The aim was to identify the pressure at which C4S3Cl4 (P-1) has a volume per atom of 18.92 Å³, within 0.20 Å³. To this end, r2SCAN+D3(BJ) calculations were carried out with the unnamed code. No runs are possible at settings other than 0, 1.5, 3 and 4.5 GPa.

The search was started at 0 GPa, where 20.73 Å³ was found.

The value obtained so far was too high. Since pressure lowers the volume per atom, the search moved to 1.5 GPa, which gave 18.80 Å³. With this value, the target is reproduced within the tolerance, and the search was terminated.